## Search for a given band gap among crystals of space group Cm that contain arsenic

To find which of 12 crystals of space group Cm that contain arsenic came to a band gap of 0.28 eV, within 0.07 eV, candidates were calculated singly in GPAW 26.7.0 with r2SCAN. The geometries used here came from an earlier relaxation with LDA. For all candidates, the mean atomic mass was known beforehand:

```json
[
  {"candidate": "Al2Ga3As5", "mean atomic mass (u)": 63.77},
  {"candidate": "TaWMoAsP2", "mean atomic mass (u)": 99.60},
  {"candidate": "AlGa6InAs6P2", "mean atomic mass (u)": 66.98},
  {"candidate": "Ga3AlAs4", "mean atomic mass (u)": 66.98},
  {"candidate": "Al2Ga3As2P3", "mean atomic mass (u)": 50.59},
  {"candidate": "Al2Ga3As4P", "mean atomic mass (u)": 59.38},
  {"candidate": "Al2Ga3As3P2", "mean atomic mass (u)": 54.98},
  {"candidate": "AlIn3B2As6", "mean atomic mass (u)": 70.22},
  {"candidate": "GaAlAs2", "mean atomic mass (u)": 61.64},
  {"candidate": "TaWMoAs2P", "mean atomic mass (u)": 106.93},
  {"candidate": "Ta2W2Mo2As5P", "mean atomic mass (u)": 110.59},
  {"candidate": "Al2Ga2AsN3", "mean atomic mass (u)": 38.79}
]
```

Earlier results for crystals of space group Cm that contain arsenic showed that those with a higher mean atomic mass mostly had a smaller band gap, and this guided the choice of candidates.

1. The search began with TaWMoAsP2, which gave 0.00 eV.
2. The value lay below the target, so AlGa6InAs6P2, with a lower mean atomic mass (66.98 u), followed. It gave 1.23 eV.
3. The value lay above the target, so AlIn3B2As6, with a higher mean atomic mass (70.22 u), followed. It gave 0.27 eV.

This was the crystal sought, and the search ended after three runs.